We have 12 crystals of two elements. We want one whose density is 16.4 g/cm³, give or take 0.3 g/cm³. The density comes from RPBE+D3(BJ) calculations in GPAW, one crystal after another. The table below gives the mean atomic mass of all candidates. These values are known beforehand.

\begin{tabular}{lrr}
\hline
candidate & structure & mean atomic mass (u) \\
\hline
SnO2 & Pmmm & 50.24 \\
ZnO & wurtzite & 40.69 \\
NiSi2 & fluorite & 38.29 \\
ZnS & zinc blende & 48.72 \\
GaAs & wurtzite & 72.32 \\
AlN & wurtzite & 20.49 \\
TaN & NiAs type & 97.48 \\
SiC & wurtzite & 20.05 \\
MgTe & zinc blende & 75.95 \\
GaF & P4/mmm & 44.36 \\
HfO2 & fluorite & 70.16 \\
AlAs & zinc blende & 50.95 \\
\hline
\end{tabular}

Among crystals of two elements, earlier results link mean atomic mass and density: those with a higher mean atomic mass mostly have a higher density. This helps us pick.

1. For ZnS, the first candidate, the density is 4.4 g/cm³.
2. This is too low. So the next crystal should have a higher mean atomic mass. We take TaN, with mean atomic mass 97.48 u. It gives 16.5 g/cm³.

This crystal meets the target of 16.4 g/cm³. The search ends after two runs.